**The biaxial strain in the (001) plane needed for a set band gap of RbBr (rock salt)**

Which biaxial strain in the (001) plane brings the band gap of RbBr (rock salt) to 4.508 eV within 0.008 eV? vdW-DF-cx runs in SIESTA decide it. Runs are possible only at -1.6, -0.8, 0, +0.8 and +1.6 %.

Run 1, at 0 %, gives 4.554 eV. Too high, and the direction is not yet known, so a second run at -0.8 %: 4.589 eV. A straight line through the last two results points to about +1.05 %. +0.8 % is the nearest setting and gives 4.510 eV. That meets the target of 4.508 eV within tolerance after three runs. Search complete.